The goal is to find the strain along [100] under uniaxial stress at which the volume per atom for TaNb3AsP3 (Pmm2) comes to 16.00 Å³, within 0.01 Å³. I ran PBEsol calculations in GPAW 26.7.0 at several settings. Keep in mind that runs are only possible at -1.5, -0.75, 0, +0.75 and +1.5 %, so the answer has to be one of those settings.

The first setting tried is 0 %, which gives 15.92 Å³.

The value so far is too low. Since stretching a crystal usually gives it more volume, the next setting to try is +1.5 %, which gave 16.01 Å³. That's within the tolerance, so the search is done.